# Dependence of the mean nearest-neighbour distance of Si (diamond) on strain along [001] under uniaxial stress

Calculations with PBE in CP2K 2026.2 serve to find the strain along [001] under uniaxial stress that brings the mean nearest-neighbour distance of Si (diamond) to 2.359 Å, to within 0.001 Å. Calculations are available only at -3, -1.5, 0, +1.5 and +3 %, so the answer must be chosen from these settings.

Starting at 0 % gives 2.364 Å. Because stretching a crystal usually moves its atoms apart, a value that is too high calls for a move to -1.5 %. That setting gives 2.359 Å. This agrees with the target of 2.359 Å within the tolerance, so the search ends after two runs.